The biaxial strain in the (010) plane is varied until the minimum direct gap of AlB2N3 (Cmc2_1) comes to 5.096 eV, within 0.020 eV. The runs use r2SCAN in VASP. Runs can only be done at -1.6, -0.8, 0, +0.8 and +1.6 %.

At +0.8 %, the first value is 5.333 eV.

This is above the target, and one run cannot tell which way to move. A second run at +1.6 % gives 5.398 eV.

A straight line through the last two points crosses the target at about -2.12 %. Of the available settings, -1.6 % is nearest. It gives 4.920 eV.

Since the target falls between the values at -1.6 % and +0.8 %, the next setting is 0 %. It gives 5.232 eV.

By a linear estimate from the last two runs, the target lies at about -0.70 %. The next run uses the nearest setting, -0.8 %, and gives 5.094 eV.

This result is close enough to the target, so no further run is needed.